The aim is to identify the biaxial strain in the (001) plane for which Ba2SbI (P4/mmm) exhibits a mean nearest-neighbour distance of 3.495 Å within 0.001 Å. The calculations employ PBE as implemented in VASP. In the present work, only the settings 0, +0.8, +1.6 and +2.4 % were accessible to calculation.

At 0 %, the first result is 3.508 Å. A result that is too high at the outermost setting leaves only one direction open. The subsequent run therefore used +0.8 %, for which the value was 3.504 Å.

A straight line through the last two runs reaches the target at approximately +2.60 %. The nearest available setting, +2.4 %, gives 3.495 Å. This value lies within the tolerance, and the search therefore ends after three runs.

The following table summarises all runs in the order in which they were performed.

| strain (%) | mean nearest-neighbour distance (Å) |
|---|---|
| 0 | 3.508 |
| 0.8 | 3.504 |
| 2.4 | 3.495 |